How to pick, from crystals that contain nickel, a crystal with a chosen formation energy

The task is to pick, from 15 crystals that contain nickel, the one whose formation energy is -0.259 eV/atom within 0.020 eV/atom. We work through the candidates one by one, using PET-OMat-S in UPET 0.3.1.

Here is the mean nearest-neighbour distance for each candidate, as found in earlier calculations.

<table>
<tr><th>candidate</th><th>mean nearest-neighbour distance (Å)</th></tr>
<tr><td>FeNiTeSe (P-6m2)</td><td>2.5495</td></tr>
<tr><td>CoNiSn2 (P4/mmm)</td><td>2.7440</td></tr>
<tr><td>CoNiSi4 (P4/mmm)</td><td>2.3188</td></tr>
<tr><td>Co6NiPt (P-6m2)</td><td>2.4815</td></tr>
<tr><td>TiNiSi2Ge2 (C2)</td><td>2.5370</td></tr>
<tr><td>Ni3Mo3SiGe2 (P-6)</td><td>2.4079</td></tr>
<tr><td>Ni6SbS2 (I4mm)</td><td>2.2960</td></tr>
<tr><td>CoNiRu2 (P3m1)</td><td>2.5261</td></tr>
<tr><td>AlFeCoNi (P4mm)</td><td>2.4597</td></tr>
<tr><td>Mn2NiPtSb2 (P-62m)</td><td>2.6182</td></tr>
<tr><td>NiRu3Si4 (R3)</td><td>2.4014</td></tr>
<tr><td>Ni4Hg3Sn3 (P2/m)</td><td>2.6444</td></tr>
<tr><td>Al2CoNi2Pt (P4mm)</td><td>2.4875</td></tr>
<tr><td>CoNi3Ag4 (R3m)</td><td>2.6455</td></tr>
<tr><td>LaNiAg (P-6m2)</td><td>2.7945</td></tr>
</table>

Among crystals that contain nickel, earlier results show that the formation energy is mostly higher when the mean nearest-neighbour distance is larger. This guides our choice of candidate. We start with CoNiSi4. The calculation gives -0.431 eV/atom. Too low. The next candidate should have a larger mean nearest-neighbour distance, so we take Ni3Mo3SiGe2, at 2.4079 Å, and get -0.256 eV/atom. The search ends with Ni3Mo3SiGe2, at -0.256 eV/atom. That meets the target, and it needed two runs.